## Biaxial strain in the (001) plane and the maximum zone-centre phonon frequency without LO shift of GaAlN2 (P-4m2)

This section determines, by PET-MAD-S 1.6+D3(BJ) calculations in UPET, the biaxial strain in the (001) plane for which the maximum zone-centre phonon frequency without LO shift of GaAlN2 (P-4m2) is 686 cm⁻¹, within 2 cm⁻¹. Runs are restricted to the settings -2, -1, 0, +1 and +2 %.

The initial run is made at 0 % and gives 704 cm⁻¹. Since the value is too high and its dependence on the setting is not yet known, a further run is made at -1 %. It gives 717 cm⁻¹.

The straight line through the two most recent points crosses the target at about +1.4 %. A run at +1 %, the nearest available setting, gives 691 cm⁻¹. The change was in the right direction but insufficient. Continuing to +2 % gives 680 cm⁻¹. No setting was found. The results for +1 % and +2 % enclose the target of 686 cm⁻¹ without either lying within the tolerance. A straight line between them meets the target at about +1.5 %. Of the two, +1 % gives the nearer value, 691 cm⁻¹.